Our task is to find, among 8 crystals that contain silicon, a crystal whose band gap equals 3.96 eV within 0.20 eV. Calculations with LDA in SIESTA 5.4.2 are carried out for one candidate at a time. The structures on which these results rest had been relaxed with PBE beforehand. For all candidates, the mean atomic mass is known in advance. The values are as follows.

| candidate | structure | mean atomic mass (u) |
|---|---|---|
| Zr2Si3Sn2C3 | R3m | 54.0 |
| Si5SnPbC5 | P3 | 43.9 |
| VCo2MoSi2 | Fmm2 | 53.5 |
| VWSi2 | Pmc2_1 | 72.7 |
| HfSi5N8 | I-4 | 30.8 |
| Si2GeO6 | C222 | 25.0 |
| Nb3WSi8 | Immm | 57.3 |
| Si3SnO8 | Cmmm | 27.6 |

The choice is guided by a tendency seen in earlier results for crystals that contain silicon: a higher mean atomic mass mostly goes with a smaller band gap.

1. We begin with Zr2Si3Sn2C3, for which the calculation gives 0.00 eV.
2. As the result is too low, we proceed to Si2GeO6, whose mean atomic mass of 25.0 u is lower. The calculation gives 4.25 eV.
3. Assuming a straight-line relation between the last two results, we arrive at a mean atomic mass of about 27.0 u. Taking Si3SnO8, at 27.6 u the nearest remaining, we find 2.86 eV.

Consider what the calculations have established. By the guiding rule and the values already obtained, the sought crystal ought to have a mean atomic mass lying between 25.0 u and 27.6 u. Among the candidates not yet examined, none does. The search therefore finds no crystal, and the nearest result remains 4.25 eV for Si2GeO6.